For Sr2HfRuO6 (I4/m), the biaxial strain in the (001) plane is varied until the volume per atom comes to 12.51 Å³ within 0.01 Å³. Method: PBEsol, program: the unnamed code. Runs are possible only at the following settings: -1.5, -1, -0.5 and 0 %.

Run 1, at 0 %: 12.69 Å³. Result so far: too high. It is known that stretching a crystal usually gives it more volume. Accordingly, -1 % was run next and gave 12.51 Å³. This falls within the tolerance, so no further settings were tried.